One at a time, 10 crystals that contain zirconium are calculated with PET-MAD-S 1.6 in UPET until one reaches a shear modulus of 74.14 GPa, within 4.00 GPa. From earlier calculations, the candidates have the following formation energies:

| candidate | structure | formation energy (eV/atom) |
|---|---|---|
| ZrVCN | P4/mmm | -1.00 |
| Zr2Hf2C3N | R-3m | -1.35 |
| Zr2TiTaSi4 | Pm | -0.81 |
| Zr2HfN3 | I4/mmm | -1.96 |
| Zr10AlGaPb6 | P-31m | -0.50 |
| Zr3TaSi2Ge2 | Pm | -0.75 |
| Zr3HfC2N2 | Cmmm | -1.57 |
| ZrTaSiGe | Pm | -0.59 |
| ZrHfTi2N4 | I-4m2 | -1.93 |
| ZrPd3Si3Ge | Pm | -0.42 |

In earlier results for crystals that contain zirconium, those with a higher formation energy mostly have a lower shear modulus. The choice of candidate follows this trend.

The first candidate is Zr2TiTaSi4, with a shear modulus of 95.27 GPa.

The value exceeds the target, which points to a higher formation energy. Zr10AlGaPb6, with -0.50 eV/atom, gives 58.89 GPa.

Linear estimate: a formation energy of about -0.63 eV/atom. Nearest remaining candidate: ZrTaSiGe, at -0.59 eV/atom, giving 81.37 GPa.

After three runs, the search stops without a result. The results and the search rule place the wanted formation energy between -0.59 eV/atom and -0.50 eV/atom. None of the untried candidates lies in this interval. The nearest value came from ZrTaSiGe: 81.37 GPa.